**Search over strain along [001] under uniaxial stress for the mean nearest-neighbour distance of Mg2GaAgTe4 (I-42m)**

Which strain along [001] under uniaxial stress brings the mean nearest-neighbour distance of Mg2GaAgTe4 (I-42m) to 2.706 Å, within 0.001 Å? r2SCAN+SOC calculations in the unnamed plane-wave code are made at several settings to find out. Runs are available only at 0, +1.5, +3 and +4.5 %.

At 0 %, the first result is 2.700 Å.

So far the value was too low. The next setting, +3 %, lies on the side indicated by the fact that stretching a crystal usually moves its atoms apart. Its result was 2.706 Å. This lies within the tolerance of the target, so the search ends.